Among 10 crystals of space group F-43m that contain germanium, we look for one with a Fermi velocity of 3.650 ×10⁵ m/s ± 0.200 ×10⁵ m/s. Candidates are calculated one by one with PBEsol in VASP 6.6.1. Known mean nearest-neighbour distances of the candidates, from earlier calculations:

| candidate | mean nearest-neighbour distance (Å) |
|---|---|
| ZnAg2Ge | 2.787 |
| Li2AgGe | 2.677 |
| Li2CuGe | 2.548 |
| ZnCd2Ge | 2.932 |
| ZnCoRuGe | 2.522 |
| CuAgPdGe | 2.663 |
| Li2AuGe | 2.661 |
| Fe2CoGe | 2.439 |
| MnCoNiGe | 2.464 |
| Ag2HgGe | 2.886 |

The choice uses a trend from earlier results for crystals of space group F-43m that contain germanium: where the mean nearest-neighbour distance is larger, the Fermi velocity is mostly higher. First candidate: Li2AuGe, with 9.861 ×10⁵ m/s. Too high, so next a crystal with a smaller mean nearest-neighbour distance: Fe2CoGe, at 2.439 Å. It gives 3.780 ×10⁵ m/s. This is the crystal sought, and the search stops here after two runs.